Using PBE in VASP 6.6.1, we look for the pressure at which ZrN (rock salt) has a density of 7.20 g/cm³, give or take 0.01 g/cm³. Calculations are only available at the following settings: 0, 2.5, 5 and 7.5 GPa.

Our first run is at 5 GPa and gives 7.34 g/cm³. The value so far is too high. Since pressure raises the density, the next setting to try is 2.5 GPa, which gave 7.27 g/cm³. Drawing a straight line through the last two results puts the target at about 0.0 GPa. We run at 0 GPa, the closest setting available, and get 7.20 g/cm³. That is inside the tolerance for a target of 7.20 g/cm³, so we stop after three runs.